## Adjusting biaxial strain in the (001) plane to obtain a given volume per atom for CdSe (zinc blende)

Aim: the biaxial strain in the (001) plane that brings the volume per atom of CdSe (zinc blende) to 28.56 Å³, within 0.02 Å³. Method: PBEsol in VASP. The protocol allows runs at 0, +0.8, +1.6 and +2.4 % and at no other settings.

At 0 %, the first calculation yields 28.24 Å³.

So far the value is too low. It is known that stretching a crystal usually gives it more volume. I therefore choose +0.8 % as the next setting and obtain 28.35 Å³.

The linear estimate from the last two runs is about +2.33 %. The closest setting is +2.4 %. It gives 28.55 Å³.

That meets the target of 28.56 Å³ within the tolerance, and the search ends after three runs.